Target: a minimum direct gap of 2.125 eV, within 0.060 eV, among 12 crystals of space group Amm2 that contain oxygen. Candidates are computed in turn with PBEsol in VASP 6.6.1.

The table lists the formation energy of each candidate, as known from earlier calculations.

| candidate | formation energy (eV/atom) |
|---|---|
| TaSn2BiO6 | -1.74 |
| KHf2AsO6 | -2.68 |
| VPb2AsO6 | -1.65 |
| Li8SnPbO8 | -1.80 |
| Ti2SnPbO6 | -2.39 |
| ZrHf2TiO8 | -3.44 |
| Zr2TiGe3O9 | -2.36 |
| ZrSn2Pb3O9 | -1.86 |
| Zr2TiSn3O9 | -2.47 |
| Zr2TiPb3O9 | -2.51 |
| La2YAlO6 | -3.41 |
| NaLaTi2O6 | -3.17 |

For crystals of space group Amm2 that contain oxygen, earlier results suggest that the minimum direct gap is mostly smaller where the formation energy is higher, so the choice follows the formation energy.

The first candidate, KHf2AsO6, gives 3.709 eV.

To come down, the next choice is VPb2AsO6, whose formation energy of -1.65 eV/atom is higher. It gives 1.407 eV.

The linear estimate from the last two results is a formation energy of about -1.97 eV/atom. The closest remaining candidate is ZrSn2Pb3O9, at -1.86 eV/atom: 2.663 eV.

This is too high. The next candidate should have a higher formation energy. TaSn2BiO6, at -1.74 eV/atom, gives 2.127 eV.

TaSn2BiO6 gives 2.127 eV and meets the target, after four runs.